### Screening crystals that contain platinum for a target volume per atom

The question addressed here is which of 14 crystals that contain platinum has a volume per atom of 13.01 Å³, within 0.20 Å³. The volume per atom is calculated with PET-OMat-S in UPET 0.3.1, one candidate at a time.

For all candidates, the mean atomic mass is available beforehand. The values are as follows.

```json
[
  {"candidate": "PtSi", "structure": "Pnma", "mean atomic mass (u)": 112},
  {"candidate": "Al2Co5Pt", "structure": "R-3m", "mean atomic mass (u)": 68},
  {"candidate": "YPt4B", "structure": "P6/mmm", "mean atomic mass (u)": 147},
  {"candidate": "Ni2PtSi4", "structure": "R-3m", "mean atomic mass (u)": 61},
  {"candidate": "Sr2PtTeO6", "structure": "I4/m", "mean atomic mass (u)": 59},
  {"candidate": "CaPtB2O6", "structure": "R-3", "mean atomic mass (u)": 35},
  {"candidate": "Ni3PdPt2Si2", "structure": "Pm", "mean atomic mass (u)": 91},
  {"candidate": "Co3Pt2Re3", "structure": "Amm2", "mean atomic mass (u)": 141},
  {"candidate": "CoNi2PtSi4", "structure": "P2_1/m", "mean atomic mass (u)": 60},
  {"candidate": "NiPt2IrSi2", "structure": "R-3m", "mean atomic mass (u)": 116},
  {"candidate": "CoNi2PtB2", "structure": "Fmm2", "mean atomic mass (u)": 66},
  {"candidate": "Fe9CoPt2", "structure": "P2/m", "mean atomic mass (u)": 79},
  {"candidate": "TiTaPtRu", "structure": "Pmmm", "mean atomic mass (u)": 131},
  {"candidate": "NiPtGe2", "structure": "Pm", "mean atomic mass (u)": 100}
]
```

Among crystals that contain platinum, a higher mean atomic mass has mostly gone with a larger volume per atom in earlier results, and the search makes use of this.

The search begins with PtSi, which gives 15.31 Å³. This is too high, so a crystal with a lower mean atomic mass is taken next: Al2Co5Pt, whose mean atomic mass is 68 u. It gives 12.11 Å³. A straight line through the last two results puts the target at a mean atomic mass of about 80 u. Of the remaining candidates, Fe9CoPt2 comes nearest (79 u), and it gives 12.61 Å³. A straight line through the last two results puts the target at a mean atomic mass of about 88 u. Ni3PdPt2Si2 comes nearest among those left, at 91 u. It gives 12.93 Å³. This crystal is the one looked for, and no further candidates need to be examined.